# Adjusting the strain along [001] under uniaxial stress to set the mean nearest-neighbour distance of Fe3NiB2 (Fmm2)

For Fe3NiB2 (Fmm2), the aim was to find the strain along [001] under uniaxial stress at which the mean nearest-neighbour distance came to 2.1459 Å, to within 0.0005 Å. This was done by calculations with MACE-MPA-0, using MACE 0.3.16. Only the settings -3, -2, -1 and 0 % were open to calculation.

At −3 %, the first calculation yielded 2.1319 Å.
The value obtained so far was too low. Since stretching a crystal usually moves its atoms apart, the next run used −1 %, which gave 2.1444 Å.
Moving further in the same direction, to 0 %, gave 2.1456 Å, since the last step had not gone far enough.
It fell within the tolerance, so the search stopped at this point.

For reference, every run of this search is collected below in chronological order.

| strain (%) | mean nearest-neighbour distance (Å) |
|---|---|
| −3 | 2.1319 |
| −1 | 2.1444 |
| 0 | 2.1456 |